### Finding the biaxial strain in the (001) plane at which W3MoS8 (Imm2) reaches a target effective hole mass

To find the biaxial strain in the (001) plane that brings the effective hole mass of W3MoS8 (Imm2) to 0.787 mₑ (tolerance 0.006 mₑ), we ran a series of GFN1-xTB calculations in tblite. Only the settings -1.6, -0.8, 0, +0.8 and +1.6 % are accessible in the present set of runs.

Starting from 0 %, we obtain 0.753 mₑ. A second run at +1.6 %, made because the first value was too low and the direction not yet known, yields 0.818 mₑ.

Linear estimation from the last two results places the target near +0.84 %, so we ran +0.8 %, which yields 0.785 mₑ. This lies within the tolerance, and the search for 0.787 mₑ ended after three runs.